Out of 9 boron interstitials, we want one whose defect formation energy comes to 3.937 eV, with a tolerance of 0.080 eV. The defect formation energy is computed with PBEsol in VASP, one candidate after another. From earlier calculations we already know the maximum shift of a host atom of every candidate. The values are collected here:

| candidate | crystal structure | defect | max. shift of a host atom (Å) |
|---|---|---|---|
| TaAl2C2 | P6_3/mmc | B interstitial, cell of 41 atoms | 0.20 |
| Ga3B2As5 | R3m | B interstitial, cell of 31 atoms | 0.94 |
| Ta2AlC | P6_3/mmc | B interstitial, cell of 33 atoms | 0.26 |
| Zr3CN2 | P-3m1 | B interstitial, cell of 25 atoms | 0.46 |
| NbAl2Ru3 | Cmmm | B interstitial, cell of 25 atoms | 0.44 |
| Ti3Al8Mo | Imm2 | B interstitial, cell of 25 atoms | 0.17 |
| NbC | I4/mmm | B interstitial, +1.6% biaxial strain in the (001) plane, cell of 33 atoms | 0.31 |
| ZrN | rock salt | B interstitial, cell of 33 atoms | 1.48 |
| B2PN | R3m | B interstitial, cell of 29 atoms | 0.73 |

Earlier results for boron interstitials show that those with a larger maximum shift of a host atom mostly have a higher defect formation energy. We use this to guide the choice.

For the B interstitial in B2PN, the first crystal we try, the result is 1.926 eV. We are below the target. The next crystal, the B interstitial in ZrN, has a larger maximum shift of a host atom (1.48 Å) and gives 3.930 eV. This crystal meets the target of 3.937 eV within the tolerance, so we stop after two runs.